## Mean nearest-neighbour distance of Bi (R-3m) as a function of shear strain between [0001] and [11-20]

Calculations with PBE in GPAW are used to find the shear strain between [0001] and [11-20] at which Bi (R-3m) has a mean nearest-neighbour distance of 3.080 Å, within 0.001 Å. Runs are restricted to 0, +1.5, +3 and +4.5 %.

The search is started at 0 %, where 3.106 Å is obtained.

The first run was made at one end of the available settings, and its value was too high. Only settings on one side remain, so +1.5 % was run next. It gave 3.095 Å.

A straight-line estimate through the last two points gives about +3.5 %. The nearest available setting is +3 %, and it yields 3.087 Å.

From a straight line through the two most recent results, the target is expected near +4.3 %. At +4.5 %, the closest available setting, 3.080 Å is obtained.

The target of 3.080 Å is thereby met within the tolerance. No further runs are needed.